Using CP2K 2026.2 with LDA, I searched for the pressure at which the density of CaCu2Si2 (I4/mmm) comes to 4.84 g/cm³, within 0.02 g/cm³. For this check, the available settings are 0, 2, 4, 6 and 8 GPa, so the answer has to come from one of those.

First run at 2 GPa: 4.91 g/cm³.

The value so far is too high. Since pressure raises the density, the next run goes to 0 GPa, which gives 4.83 g/cm³.

That is within the tolerance, so the search stops here.